Finding a target formation energy among crystals that contain zirconium

Target: formation energy equal to -0.5357 eV/atom within 0.0800 eV/atom, among 12 crystals that contain zirconium. Method PET-OMAD-S, code UPET 0.3.1, one candidate per run.

The volume per atom of each candidate is known from earlier calculations:

```
candidate,structure,volume per atom (Å³)
Zr3HfC4,P-43m,15.954
ZrHfTiN3,I4mm,10.927
Zr2Nb4C3,C2/m,14.697
ZrSi3Ge2C2,Cmm2,16.057
ZrCd2,I4/mmm,20.325
ZrTa2,Fmmm,18.814
ZrHfV2Re2,Imm2,16.433
ZrTaN2,Pmma,11.009
Zr2SiC,Pmc2_1,14.315
ZrNb2B6,R-3m,9.386
Zr3C2,R3m,15.443
ZrTiN2,R-3m,10.539
```

Earlier results for crystals that contain zirconium show that those with a larger volume per atom mostly have a higher formation energy. That guides the choice here. First candidate: ZrTa2, with a formation energy of 0.0817 eV/atom. Above target, so the next candidate has a smaller volume per atom: Zr3HfC4 at 15.954 Å³. It gives -0.2196 eV/atom. Too high. Moving to a smaller volume per atom, I ran Zr2SiC (volume per atom 14.315 Å³) and got -0.5821 eV/atom. That is close enough to -0.5357 eV/atom to be within the tolerance, so this crystal is the one sought.